## Progress on finding the biaxial strain in its plane that gives PdTe2 (single layer) the wanted film height

For PdTe2 (single layer) we set out to find the biaxial strain in its plane at which its film height reaches 1.78 Å, within 0.01 Å, by calculation with MACE-MPA-0 in MACE. Our runs are restricted to -2, -1, 0, +1 and +2 %, which means any answer must come from among these points.

The search opened with a run at 0 %, which gave 1.74 Å. As the value fell short of the target and one point could not show the way, we added a run at +1 %, which returned 1.67 Å.

The last two runs, joined by a straight line, point to about −0.6 %. At −1 %, the nearest setting we could use, the calculation gave 1.80 Å. With the neighbouring settings −1 % and 0 % bracketing the target of 1.78 Å but neither result within the tolerance, the search concluded without success. Of the two, −1 % came nearest, at 1.80 Å. Linear interpolation between them gives an estimate of about −0.7 %.